**Choosing the pressure that gives Li2AlAgN2 (Pmn2_1) a wanted volume per atom**

The task is to find the pressure that gives Li2AlAgN2 (Pmn2_1) a volume per atom of 10.17 Å³. The result may differ from the target by 0.05 Å³. Each run uses PET-OMat-S in UPET 0.3.1. Runs can be carried out at 0, 3, 6 and 12 GPa and at no other settings.

A first calculation at 0 GPa yields 10.71 Å³. The current value is too high. From physics, pressure lowers the volume per atom. The search therefore moves to 3 GPa. This run gives 10.40 Å³. A straight line through the two latest runs suggests about 5.2 GPa. The run is made at 6 GPa, the closest available setting. It gives 10.14 Å³. The result lies within the tolerance. The search took three runs in total.